The task is to find the biaxial strain in the (001) plane at which ZnHgSeS (Pmm2) has a minimum direct gap of 0.44 eV. A deviation of 0.01 eV is allowed. Each run is a calculation with SCAN, done in VASP. The allowed settings are -3, -1.5, 0, +1.5 and +3 %. We cannot run a calculation at any other setting.

Start with 0 %. The calculation returns 0.41 eV. The value is below the target. We do not yet know the direction. A second run at +1.5 % gives 0.42 eV.

Fit a straight line to the last two points. The target falls at about +4.5 %. So the next run is at +3 %. It gives 0.44 eV. The target of 0.44 eV is reached within the tolerance. The search ends after three runs.